Searching crystals of space group Cm for a chosen transverse speed of sound

Using PET-MAD-S 1.6 in UPET, we search 13 crystals of space group Cm for one with a transverse speed of sound of 1.19 km/s, allowing a deviation of 0.10 km/s. Candidates are calculated one at a time. Before the search begins, the mean atomic mass is known for every candidate. The table lists these values.

| candidate | mean atomic mass (u) |
|---|---|
| Hg4TeSe3 | 145.9 |
| TaV3B4 | 47.1 |
| AlGa5As3P3 | 57.8 |
| Al5InAs3P3 | 47.3 |
| Al6Sb5As | 70.5 |
| Mg3ZnCd2Se3S3 | 58.0 |
| Ga2BiN3 | 65.1 |
| Nb2V2N5 | 39.7 |
| HfTa2Nb4N7 | 72.1 |
| Na2LiSc3N3Cl3 | 28.0 |
| Al5In2SbAsP5 | 51.2 |
| Si4SnC5 | 29.1 |
| Ga6Bi5Sb | 132.1 |

The choice of candidate is guided by earlier results for crystals of space group Cm, in which a higher mean atomic mass mostly came with a lower transverse speed of sound.

The first candidate is Al5In2SbAsP5, with a transverse speed of sound of 3.21 km/s.

That is too high. Moving to a higher mean atomic mass, we take Ga6Bi5Sb, whose mean atomic mass is 132.1 u. Its result is 1.89 km/s.

The value lies above the target. We therefore choose a crystal with a higher mean atomic mass, namely Hg4TeSe3 (145.9 u), which gives 1.14 km/s.

That is close enough to 1.19 km/s, and the search among the crystals is complete.